# A search of crystals of space group I-4m2 for a prescribed Young's modulus

The question considered here is which of 17 crystals of space group I-4m2 has a Young's modulus of 457.32 GPa, within 9.00 GPa. The Young's modulus is calculated for one candidate at a time with PBEsol in the unnamed plane-wave code. Previous calculations have established the formation energy of all candidates. The values are collected in the table that follows.

```
candidate   formation energy (eV/atom)
Be4CdTe5                        -0.324
ZrTi2WGe4                       -0.268
HfTi2TaN4                       -1.698
TiCu2Ag                          0.040
Ga3In5Sb8                       -0.065
Zn3Be2SeS4                      -0.862
Ti2Mo2CN                        -0.679
Zn3Te2Se                        -0.471
AlIn4As3P2                      -0.240
In2CuAsSe2                      -0.324
HfPtRuSi2                       -0.832
HfNiRuSi2                       -0.775
Cd5S4O                          -0.690
Li2ScInO4                       -2.403
K5BaSrSb3                       -0.599
HfPdRuSi2                       -0.755
ZrPtRuSi2                       -0.917
```

For crystals of space group I-4m2, previous results indicate that the Young's modulus is mostly lower where the formation energy is higher. The choice of the next candidate is based on this trend.

1. HfNiRuSi2 is calculated first and gives 249.89 GPa.
2. This is too low, so a crystal with a lower formation energy is taken next: HfTi2TaN4, whose formation energy is -1.698 eV/atom. It gives 456.64 GPa.

Since this result is within the tolerance, the crystal in question is the one looked for.